## Search among crystals of space group C222_1 that contain oxygen for a given minimum direct gap

Calculations with PBE in CP2K were made for one candidate after another, to find among 13 crystals of space group C222_1 that contain oxygen one with a minimum direct gap of 7.0 eV within 0.2 eV.

The known values of mean atomic mass for the candidates were:

```
candidate  mean atomic mass (u)
HfSiO4                       45
Li2CdSiO4                    27
SnO2                         50
AlPO4                        20
CO2                          15
ZrSiO4                       31
Y3TaO7                       51
SnSiO4                       35
GeO2                         35
SiPbO4                       50
Li2HgGeO4                    44
TiSiO4                       23
SiCO4                        17
```

Earlier results for crystals of space group C222_1 that contain oxygen had shown that those with a higher mean atomic mass mostly had a smaller minimum direct gap. This guided the choice of candidates.

First, SnSiO4 was calculated, giving 3.0 eV.

The value lay below the target. CO2, with a lower mean atomic mass of 15 u, was calculated next and gave 6.9 eV.

This crystal was the one sought, and no further candidates were examined.